Candidate search for a specified minimum direct gap among crystals that contain scandium

Calculations with LDA in CP2K were run on one candidate at a time to find which of 12 crystals that contain scandium had a minimum direct gap of 3.6 eV, within 0.1 eV.

The following values of formation energy, one per candidate, came from earlier calculations.

| candidate | structure | formation energy (eV/atom) |
|---|---|---|
| ScAl2N3 | I-4m2 | -1.76 |
| Sc2AlN3 | C2/m | -2.08 |
| Sc3In2N5 | C2/m | -1.41 |
| Sc2AlGaO6 | R3 | -3.30 |
| Y6ScInN8 | C2/m | -1.90 |
| YScGaN3 | I4mm | -1.51 |
| YScN2 | P-4m2 | -1.89 |
| Y2ScAlO6 | P-6m2 | -3.76 |
| Sc2GaInN4 | Cmmm | -1.22 |
| ScAl2GaO6 | P-3m1 | -3.17 |
| ScBiTeSe2 | R3m | -0.87 |
| ScInCu2O4 | C2/m | -1.94 |

For crystals that contain scandium, earlier results indicated that minimum direct gap mostly fell as formation energy rose, with a higher formation energy giving a smaller minimum direct gap. Candidates were chosen accordingly. Starting with Sc3In2N5, the result was 1.4 eV. Being too low, the value called for a crystal with a lower formation energy. ScAl2GaO6, at -3.17 eV/atom, was chosen and gave 3.6 eV. The search ended with ScAl2GaO6, which gave 3.6 eV and met the target of 3.6 eV.